For AlP (wurtzite), we look for the thickness of a film with (10-10) faces that brings the ionisation energy to 6.174 eV, within 0.005 eV. Each setting is calculated with HSE06, using VASP. Structural relaxation was done first, with PBE, and the calculations here were run on the resulting structures. Possible runs are restricted to the settings 6.7, 10.1, 13.5 and 16.8 Å.

At 13.5 Å the result is 6.155 eV. That is lower than wanted, but from one run the direction is unclear. A run at 6.7 Å gives 6.236 eV. Between 6.7 Å and 13.5 Å the value passes the target, so the next setting is 10.1 Å. The result is 6.174 eV. With this, the target 6.174 eV is met within the tolerance. The search is complete.